To identify a crystal with a minimum direct gap of 2.282 eV (tolerance 0.050 eV) among 11 crystals of four elements, candidates were calculated sequentially with PBE in CP2K. Values of formation energy for each candidate, from earlier calculations, are listed below.

```
candidate,structure,formation energy (eV/atom)
Mg2CdHgTe4,Cm,-0.57
ScZnGaO4,R3m,-2.31
TiSi2SnO8,Immm,-2.26
RbScCdN2,P-4m2,-0.35
Mg2ZrHfS6,R3,-1.49
Al2Ga2Sb3As,Cm,-0.22
SrGaSiH,P3m1,-0.41
ZrAg2WO6,R-3,-1.89
BaSrMg4Sb4,P-3m1,-0.74
YAlGa4N6,Cm,-0.78
Zn6TeSe3S2,C2,-0.73
```

For crystals of four elements, earlier results indicate that a higher formation energy mostly goes with a smaller minimum direct gap. The next candidate is chosen on this basis. YAlGa4N6 is calculated first and gives 2.055 eV. Since the value is below the target, Mg2ZrHfS6 is chosen next for its lower formation energy of −1.49 eV/atom. It yields 1.989 eV. With Mg2ZrHfS6 the deviation increased, against the expected trend. The formation energy alone does not account for the result, so further runs follow. Since the value is below the target, ZrAg2WO6 is chosen next for its lower formation energy of −1.89 eV/atom. It yields 1.650 eV. Contrary to expectation, ZrAg2WO6 lies further from the target. Factors other than the formation energy evidently matter, and the search goes on. Since the value is below the target, ScZnGaO4 is chosen next for its lower formation energy of −2.31 eV/atom. It yields 2.255 eV. This meets the target of 2.282 eV, so the search ends with this crystal after four runs.